For Y2TaN3O (Immm), the question is which pressure gives a mean nearest-neighbour distance of 2.017 Å, to within 0.002 Å. It is answered with HSE06 calculations in the unnamed plane-wave code. Runs can be performed only at 0, 5, 10 and 15 GPa.

The first run, at 0 GPa, gives 2.057 Å. With the result too high and given that pressure usually brings the atoms closer together, the search moves to 10 GPa: 2.030 Å.

The straight line through the two most recent runs meets the target at about 14.8 GPa. At 15 GPa, the nearest setting, the result is 2.018 Å. The result is close enough to the target, and no further runs are needed.